Task: find the biaxial strain in its plane at which the minimum direct gap of GaIn3Se3S (single layer) reaches 2.05 eV, within 0.05 eV. Calculations with HSE06@PBE in GPAW 26.7.0 answer this. Structures come from an earlier relaxation with PBE. Runs are possible only at -2.4, -1.2, 0, +1.2 and +2.4 %.

At -2.4 %, the first result is 2.79 eV. Already at an end of the range, the first run gave a value that is too high. That leaves settings on one side only. Next is -1.2 %, which gives 2.54 eV. The last two results, joined by a straight line, point to about +1.2 %. At +1.2 %, the closest setting, the value is 2.06 eV. That is within the tolerance of the target, so the search ends.